For 11 crystals that contain yttrium I look for a band gap of 0.6 eV, allowing 0.1 eV. The band gap is calculated in VASP with optB86b-vdW, one candidate after another. Before these calculations I relaxed the crystal structures with a different method, PBEsol. Each candidate's mean atomic mass is given below. These values are known before the search starts.

```
candidate	structure	mean atomic mass (u)
YScAlN3	I4mm	34
YScGaN3	I4mm	41
YN	rock salt	51
YScBN3	I4mm	31
YAlBi2O6	P4/mmm	63
YSe	rock salt	84
YNb3Mn3Ge6	P6mm	74
YNbO4	P2/c	41
YVO4	I4_1/amd	34
YScInN3	I4mm	48
YP	rock salt	60
```

The choice is guided by a trend seen earlier for crystals that contain yttrium. Where the mean atomic mass is higher, the band gap is mostly smaller.

Beginning with YN, I get 0.1 eV. Since the result lies below the target, I choose a candidate with a lower mean atomic mass. It is YScGaN3 (41 u), and the result is 0.7 eV. This crystal meets the target of 0.6 eV, so the search ends here.